We look for the biaxial strain in the (001) plane that brings the in-plane stress of GeBiSbTe4 (P2) to 0.854 GPa, to within 0.100 GPa, calculating with PBE in GPAW. The settings available for the runs were -2.4, -1.2, +1.2 and +2.4 %, and no others.

We start at -2.4 %, which gives -1.105 GPa.

The value so far is too low. Since more stretching needs more tensile stress, the next setting should lie on the side that corrects this, so we try +1.2 %, which gives 0.457 GPa.

A straight line through the last two runs reaches the target at about +2.1 %. The nearest available setting is +2.4 %, which gives 0.866 GPa.

With this result inside the tolerance, we can stop the search.